The isotropic strain at which the volume per atom of MoSi2 (I4/mmm) reaches 12.4 Å³ within 0.2 Å³ is sought. It is determined by PBE calculations with the unnamed plane-wave code. Only -5.83, -4.7, -3.12, -0.81, 0, +1.01 and +5.23 % are supported as settings for new runs.

Starting at -5.83 %, the result is 11.3 Å³. It is known that a stretched lattice has more volume per atom. With the current value too low, -3.12 % was therefore chosen next, and 12.3 Å³ was obtained. With this, 12.4 Å³ is matched within the tolerance after two runs, and the search is closed.